We determine the share of Te replaced by Se at which the lattice parameter a of WTe2 (single layer) reaches 3.2722 Å to within 0.0060 Å, using PET-MAD-S 1.6+D3(BJ) calculations in UPET 0.3.1. No settings other than 0, 37.5, 50, 87.5 and 100 % were included in the calculations.

The search begins at 37.5 %, where the value is 3.3658 Å. As the result lies above the target and the direction of change is not yet known, a second calculation is carried out at 50 %. It gives 3.3332 Å. A straight line through the last two runs reaches the target at approximately 73 %. The nearest available setting, 87.5 %, gives 3.2851 Å. A linear estimate from the two latest runs gives approximately 98 %. Running at the nearest available setting, 100 %, yields 3.2710 Å. As this matches 3.2722 Å within the tolerance, the procedure is complete after four runs.

For reference, the complete set of runs is given below in order of execution.

\begin{tabular}{lr}
\hline
share replaced (\%) & a (Å) \\
\hline
37.5 & 3.3658 \\
50 & 3.3332 \\
87.5 & 3.2851 \\
100 & 3.2710 \\
\hline
\end{tabular}